Our target is a strain normal to the plane of 0.859 % for LuNi4Sn (F-43m), within 0.100 %. We vary the biaxial strain in the (001) plane and calculate each setting with PBEsol in VASP 6.6.1. At present the workflow accepts just the settings -1, -0.5, +0.5 and +1 %.

We start at -0.5 % and get 0.592 %. The current value is too low, and a crystal that is stretched in a plane usually gets thinner across it. The next run therefore uses -1 % and returns 1.197 %. The results for the neighbouring settings -1 % and -0.5 % straddle 0.859 %, and neither is close enough. The search settles on -0.5 %, the closer of the two, with 0.592 %. A linear fit between them reaches the target at about -0.72 %.